To find which of 13 crystals that contain sulfur comes within 0.1 eV of a band gap of 3.9 eV, I ran HSE06@PBE in GPAW for one candidate at a time. Structure relaxation was done earlier, with PBE.

For every candidate, the mean atomic mass is known in advance:

```
candidate	structure	mean atomic mass (u)
Mg2Cd3Te4S	Cm	92.8
LiInS2	R3m	46.5
Zn3Hg3Pb2S8	P3m1	91.8
Pb6TeSe2S3	P4/mmm	135.4
Zn3Be3Se2S4	Cm	42.4
AgBS2	I-42d	45.7
Tl9SbAs2S9	P3m1	114.3
Mg2Zn4SeS5	P3m1	45.8
Mg2Cd4SeS5	P3m1	61.5
Zn2SeS	R3m	60.4
SrMgS2	R-3m	44.0
Tl3SbS4	I-43m	107.9
TaNbS5	Cm	62.0
```

In earlier results for crystals that contain sulfur, the band gap was mostly smaller where the mean atomic mass was higher. I took this as the guide for the search. The search begins with Tl9SbAs2S9, whose band gap is 1.9 eV. That is too low, so the next candidate has a lower mean atomic mass: Zn2SeS, at 60.4 u. It gives 2.4 eV. Below the target. Zn3Be3Se2S4 has a lower mean atomic mass, 42.4 u, and gives 4.0 eV. This crystal is the one being sought, so the search ends after three runs.